Among 10 crystals of space group Cmmm, the aim is to find one whose density is 9.7 g/cm³, within 0.4 g/cm³. Each candidate is calculated in turn with PET-OMAD-S using UPET. The candidates and their known mean atomic mass are as follows:

```
candidate    mean atomic mass (u)
Mg2SnPbS4                    62.8
Cs2Sn2BrCl5                  76.0
CaCuPt4                     147.3
CaYAl8                       34.5
BaHfInGe2                   115.2
ZrHfSe4                      97.6
MgZnF4                       27.6
HfSnO4                       60.2
HfTa                        179.7
Mg3ZnS4                      33.3
```

The choice is guided by a trend seen in earlier results for crystals of space group Cmmm: those with a higher mean atomic mass mostly show a higher density.

First, Mg2SnPbS4 is calculated. Its density is 4.8 g/cm³. Since the value is too low, the search turns to a higher mean atomic mass, choosing ZrHfSe4 (97.6 u). It gives 6.4 g/cm³. A linear estimate places the target at a mean atomic mass of about 169.4 u. The nearest candidate still available is HfTa, with 179.7 u, and its result is 15.5 g/cm³. By a linear estimate from the last two results, the target lies near a mean atomic mass of 127.4 u. The closest remaining candidate is BaHfInGe2 (115.2 u), which gives 7.9 g/cm³. On a straight line through the two latest results, the target corresponds to a mean atomic mass near 130.5 u. Next is CaCuPt4, the closest of those left at 147.3 u. It gives 14.3 g/cm³. The search ended without a match. Judging by the results so far and the rule that guided the search, the wanted crystal should have a mean atomic mass between 115.2 u and 147.3 u, but none of the untried candidates falls in that range. The closest result was that of BaHfInGe2, at 7.9 g/cm³.